We search 15 crystals of two elements for a crystal whose transverse speed of sound is 2.120 km/s to within 0.100 km/s. Each candidate is calculated separately with PET-OMAD-S, using UPET. From earlier calculations we already know the mean nearest-neighbour distance of every candidate, as the following table shows.

| candidate | mean nearest-neighbour distance (Å) |
|---|---|
| KI (rock salt) | 3.503 |
| RbSb2 (cubic Laves) | 3.413 |
| ZrH2 (I4/mmm) | 2.064 |
| Pd3Rh (Cu3Au type) | 2.723 |
| MoP (Pnma) | 2.439 |
| Pd3Sn (Cu3Au type) | 2.809 |
| ScAl3 (Cu3Au type) | 2.878 |
| ZrMo2 (cubic Laves) | 2.815 |
| ZrTa (Cmmm) | 2.891 |
| ZrCd3 (I4/mmm) | 3.004 |
| Rb3As (P6_3/mmc) | 3.492 |
| Mg3W2 (Fmmm) | 2.733 |
| Al4Cu (I4/mmm) | 2.676 |
| MoN2 (P6_3/mmc) | 1.603 |
| Ta3C2 (R3m) | 2.163 |

Among crystals of two elements, a larger mean nearest-neighbour distance has mostly gone with a lower transverse speed of sound in earlier results. This guides which candidate to try next.

We start with Rb3As, which gives 1.233 km/s. The value is too low. ZrTa, whose mean nearest-neighbour distance is smaller at 2.891 Å, comes next and gives 1.234 km/s. Because the last result is too low, the next choice is MoP, a crystal with a smaller mean nearest-neighbour distance (2.439 Å). It gives 3.985 km/s. A linear estimate from the last two results places the target near a mean nearest-neighbour distance of 2.745 Å. The nearest remaining candidate is Mg3W2 (2.733 Å), which yields 2.526 km/s. We next take ZrMo2, whose mean nearest-neighbour distance of 2.815 Å is closest to the linear estimate of 2.815 Å from the last two results. It gives 2.112 km/s. With this result inside the tolerance, the search stops here, after five runs.